Which thickness of a film with (11-20) faces gives ZrHfCN (P3m1) the density of states near the Fermi level we want

At what thickness of a film with (11-20) faces does the density of states near the Fermi level of ZrHfCN (P3m1) come to 0.485 states/eV per atom (within 0.007 states/eV per atom)? To find out, we ran PBE calculations in CP2K. Before these calculations, all structures were relaxed with PBEsol. Only a fixed set of settings is available for runs, namely 4.8, 6.4, 8 and 9.6 Å.

Our first run is at 9.6 Å, with a result of 0.432 states/eV per atom. With the first run at one end of the range and its value too low, the remaining choices all lie on one side. Running 6.4 Å gives 0.518 states/eV per atom. Since the target falls between 6.4 Å and 9.6 Å, the next run is at 8 Å, in between. The result is 0.489 states/eV per atom. That lands within the tolerance, so we are done after three runs.

All runs mentioned so far are listed below in the order they were carried out.

| thickness (Å) | DOS within 0.2 eV of the Fermi level (states/eV per atom) |
|---|---|
| 9.6 | 0.432 |
| 6.4 | 0.518 |
| 8 | 0.489 |